# Finding the share of Bi replaced by Sb at which LaBi (rock salt) reaches a wanted maximum zone-centre vibration frequency

I search for the share of Bi replaced by Sb at which the maximum zone-centre vibration frequency of LaBi (rock salt) comes to 123.1 cm⁻¹, accepting a deviation of 0.8 cm⁻¹. Each run is a PBEsol calculation in VASP. I can only carry out calculations at 0, 25, 50, 75 and 100 % and at no other setting.

Starting at 50 %, I get 130.3 cm⁻¹.

Too high. I need a second run to see which way to move, and at 0 % I obtain 123.1 cm⁻¹. That is close enough to the target of 123.1 cm⁻¹, and I stop.